A search over the pressure for a target volume per atom in Mg2ZnCdO4 (P4/mmm)

The question here is at which pressure the volume per atom of Mg2ZnCdO4 (P4/mmm) reaches 10.43 Å³, within 0.03 Å³. Calculations with PET-MAD-S 1.6 in UPET 0.3.1 answer it. Since the calculations can only be done at 0, 3, 6 and 12 GPa, the question really comes down to which of these settings gets closest.

A first run at 0 GPa gives 10.62 Å³. The current result is too high, and pressure lowers the volume per atom. Putting those two together, the next setting to try was 6 GPa. It gave 10.26 Å³. If the value changed linearly, the target would be reached near 3.2 GPa. So the next run is at 3 GPa, the nearest setting available, giving 10.43 Å³. This result is within the tolerance, which ends the search.